### The biaxial strain in the (001) plane at which YCrO4 (I4_1/a) reaches a target strain normal to the plane

The question is which biaxial strain in the (001) plane gives YCrO4 (I4_1/a) a strain normal to the plane of 1.396 %, within 0.200 %. It is answered by calculations with PBE, carried out in VASP. Calculations are available only at the following settings: -2, -1, +1 and +2 %.

The first run, at +2 %, gives −1.866 %. The next run uses −1 % and gives 1.012 %. This choice follows from the value so far being too low, since a crystal that is stretched in a plane usually gets thinner across it. The change was in the right direction but too small. Going on to −2 % gives 2.064 %. The target of 1.396 % is bracketed by the neighbouring settings −2 % and −1 %, but neither result lies within the tolerance. The closest is −1 %, which gives 1.012 %. A linear interpolation between the two results suggests that the target would be reached at around −1.4 %. No setting is therefore selected.

The following table gives each of these runs in turn, in the order in which they were carried out.

| strain (%) | normal strain (%) |
|---|---|
| 2 | −1.866 |
| −1 | 1.012 |
| −2 | 2.064 |